The search here runs through 13 crystals of space group I4mm, looking for a volume per atom of 19.2 Å³ within 0.5 Å³. Each candidate is calculated in turn with r2SCAN, using VASP. The mean atomic mass of every candidate is already known and is listed below.

| candidate | mean atomic mass (u) |
|---|---|
| ZrTiGe2O6 | 38.0 |
| CaLaScO4 | 41.1 |
| LaFeGe3 | 82.5 |
| LaLuMgO4 | 57.5 |
| Sr4Pd8BiSbAs4P2 | 94.7 |
| Ru8Ge2BP | 83.0 |
| BaLaAlO4 | 52.5 |
| TiTaWC3 | 74.8 |
| LaIrGe3 | 109.8 |
| LaGa3Rh | 90.2 |
| Cs2SiCl5F | 54.5 |
| HfWO5 | 63.2 |
| SrAg2BiP | 108.7 |

A useful pattern holds for crystals of space group I4mm in earlier results: a higher mean atomic mass mostly comes with a larger volume per atom.

The first candidate is ZrTiGe2O6, and its volume per atom comes out as 13.4 Å³. Below the target, then. Next in line is HfWO5, chosen for its higher mean atomic mass of 63.2 u, and it gives 19.2 Å³. That matches the target of 19.2 Å³, so this crystal is the one sought.